We wanted to find the share of Nb replaced by V at which Nb4N5 (I4/m) had a volume per atom of 9.5 Å³, give or take 0.1 Å³. For that we ran PBEsol in VASP. Only the settings 0, 25, 50, 75 and 100 % are admissible for the calculations.

To begin with we ran at 100 %, and the result was 8.9 Å³. That first run, at the outermost setting, gave a value that was too low. Nothing lay past it, so we went the other way to 50 %, and the result was 10.1 Å³. A straight line through the last two runs reached the target at about 75 %. The nearest setting available was 75 %, and it gave 9.5 Å³. That landed within the tolerance, which ended the search.